The target is a Drude plasma energy of 8.00 eV for AlRu (CsCl type), with a tolerance of 0.01 eV. The setting varied is pressure, and each point is calculated with PBE in FLEUR MaX-R8.1. Before these calculations, the structures were relaxed with PBEsol. Calculations are available only at 0, 2.5, 5 and 10 GPa.

Starting from 0 GPa gives 7.86 eV.
Too low a value from the first run, made at the outermost setting, leaves one side to search. Running 2.5 GPa next yields 7.93 eV.
A straight line through the last two runs reaches the target at about 5.0 GPa. The nearest available setting is 5 GPa, which gives 8.00 eV.
The tolerance is met, and the search concludes.